**Minimum direct gap across films that contain germanium**

The question is which of 13 films that contain germanium has a minimum direct gap of 1.46 eV, within 0.10 eV. I calculated the minimum direct gap for one candidate at a time, with PBEsol in GPAW.

Here is the mean nearest-neighbour distance of each candidate, taken from earlier calculations.

| candidate | crystal structure | film | mean nearest-neighbour distance (Å) |
|---|---|---|---|
| ZnGeN2(010) | Pna2_1 | 12.8 Å | 1.88 |
| GeSe2(110) | I-42d | 8.2 Å | 2.30 |
| GeSe(11-20) | R3m | 11.7 Å | 2.58 |
| Ga2GeS(110) | I-42d | 4.0 Å | 2.38 |
| Cu2GeSe3(010) | Cc | 11.7 Å | 2.37 |
| RbGeCl3(100) | P2_1/m | 10.9 Å | 2.52 |
| TaGe2Sb(11-20) | R3m | 3.7 Å | 2.51 |
| GeO2(101) | rutile | 4.8 Å | 1.79 |
| HfGeTe4(110) | Cmc2_1 | 7.7 Å | 2.71 |
| GeSnTeSe(010) | Cm | 8.4 Å | 2.70 |
| Si2Ge2SnC(100) | Imm2 | 3.6 Å | 2.13 |
| GeSn2Te2S(11-20) | P3m1 | 6.3 Å | 2.66 |
| HfGeO4(001) | P2/c | 7.4 Å | 1.92 |

Among films that contain germanium, a larger mean nearest-neighbour distance mostly goes with a smaller minimum direct gap. That is what earlier results show. It guided my choice here.

ZnGeN2(010) came first. Its minimum direct gap is 1.61 eV. That is too high. So the next candidate has a larger mean nearest-neighbour distance: HfGeO4(001), at 1.92 Å. It gives 2.61 eV. The rule of thumb doesn't hold for HfGeO4(001). Its result moved away from the target, so mean nearest-neighbour distance is not the whole story. As the value lies above the target, GeSe2(110) is selected, having a larger mean nearest-neighbour distance of 2.30 Å. It gives 1.49 eV. That settles it, after three runs in total.